At which strain along [001] under uniaxial stress does the volume per atom of GePb4C3 (Amm2) reach 22.736 Å³, within 0.020 Å³? We answer this with PET-OMat-S calculations in UPET. Runs are only possible at the settings -2, -1, 0, +1 and +2 %.

Starting at 0 %, the result is 22.606 Å³. The value so far is too low. Since stretching a crystal usually gives it more volume, the next setting is +1 %, which gives 22.687 Å³.

A straight line through the last two runs reaches the target at about +1.6 %. The nearest available setting is +2 %, which gives 22.778 Å³. The search ends without a match. The target of 22.736 Å³ falls between the results of the neighbouring settings +1 % and +2 %, and both miss it by more than the tolerance. +2 % comes closest, at 22.778 Å³. Linear interpolation puts the target near +1.5 %.